Locating the strain along [001] under uniaxial stress at which HfNi2Si2 (I4/mmm) attains a target transverse strain

For HfNi2Si2 (I4/mmm), the strain along [001] under uniaxial stress required for a transverse strain of -0.8 % within 0.1 % is located by successive PBEsol runs in VASP. Calculations are available only at the following settings: -2, -1, +1 and +2 %.

The first run, at -1 %, gives 0.4 %.

The result so far is too high. Given that a crystal that is stretched in one direction usually shrinks across it, +2 % is chosen next and yields -0.8 %. As this is within tolerance of the target value, no further runs are needed.